**Search over strain along [1-100] under uniaxial stress for a target mean nearest-neighbour distance in W3MoSeS7 (P3m1)**

The search described below seeks the strain along [1-100] under uniaxial stress at which W3MoSeS7 (P3m1) has a mean nearest-neighbour distance of 2.4187 Å, within 0.0005 Å, with every run done with MACE-MPA-0+D3(BJ) in MACE. Runs are available at -1.5, -1, -0.5 and 0 % and at no other settings, which means the setting in question can only be one of these.

A first calculation at -1.5 % yields 2.4091 Å. It is known that stretching a crystal usually moves its atoms apart. With the current value too low, this pointed the search toward -0.5 %, and the run there gave 2.4156 Å. Drawing a straight line through the two most recent points puts the target at roughly -0.02 %, and the run at 0 %, the nearest available setting, yields 2.4189 Å. Since the value is within the tolerance, the search ends at this run, having used three runs in total.

Taken together, the runs described above are summarized below in the order of their execution.

```
strain (%)  mean nearest-neighbour distance (Å)
-1.5                                     2.4091
-0.5                                     2.4156
0                                        2.4189
```